## A wanted mean nearest-neighbour distance for GaP (zinc blende) by adjusting the strain along [111] under uniaxial stress

At which strain along [111] under uniaxial stress does the mean nearest-neighbour distance of GaP (zinc blende) reach 2.350 Å, within 0.002 Å? Runs with PBEsol in VASP answer this. The available settings are -0.75, 0, +0.75 and +1.5 %. No other setting can be run.

The first run, at 0 %, gives 2.354 Å. It is known that stretching a crystal usually moves its atoms apart. Because the current value is too high, the next run used −0.75 % and obtained 2.344 Å. No setting reaches the target. The neighbouring settings −0.75 % and 0 % bracket 2.350 Å, but neither result is within the tolerance. The closer one is 0 %, at 2.354 Å, and a straight line between the two results would reach the target at about −0.30 %.